**Which of the films that contain zirconium comes closest to the target electron affinity**

We have been working through 13 films that contain zirconium to find one with an electron affinity of 1.77 eV, within 0.10 eV, by calculating the electron affinity of each candidate in turn with HSE06@PBE in GPAW 26.7.0. All calculations start from structures that had previously been relaxed with PBEsol.

Previous calculations provide the band gap for all candidates, which are summarised in the table that follows.

```
candidate         crystal structure                     film  band gap (eV)
ZrHfS4(010)                  P2_1/c                   12.5 Å          1.937
ZrSiN2F2(010)                  Fdd2                    9.8 Å          4.229
ZrS2(001)                    P2_1/c                    6.2 Å          2.188
BaLa2ZrO6(001)               P2_1/c                    6.0 Å          4.249
Sr2ZrHfO6(100)                 I4/m                    8.6 Å          5.266
ZrHfSeO3(010)                     –  10 Å, Se at the surface          3.092
Zr2Hf3O10(001)                    –   8 Å, Zr at the surface          4.919
ZrO2(001)                  P4_2/mnm                    6.5 Å          5.933
MgZr2O5(001)                   Cmcm                   15.6 Å          5.332
Ba2ZrS4(100)                 I4/mmm                    7.4 Å          2.018
ZrSiC2(10-10)                P6_3mc                   14.2 Å          0.693
Zr3Hf3Se4O8(001)                  –   8 Å, Se at the surface          2.638
BaZrS3(001)                    Pnma                    6.9 Å          2.806
```

For films that contain zirconium, previous results indicate that the electron affinity tends to be smaller where the band gap is larger, and the choice of the next candidate followed this trend. We began with ZrSiC2(10-10) and obtained an electron affinity of 2.81 eV. The result was too high. We therefore chose a candidate with a larger band gap, ZrHfS4(010) with 1.937 eV, and obtained 5.01 eV. Contrary to the trend we had relied on, ZrHfS4(010) moved the result away from the target, which tells us that more than the band gap is at work. We went on with the search. Since the value lay above the target, the next candidate was ZrO2(001), which has a larger band gap of 5.933 eV, and its calculation returned 1.77 eV. With this result the sought crystal had been found, and no further candidates were examined.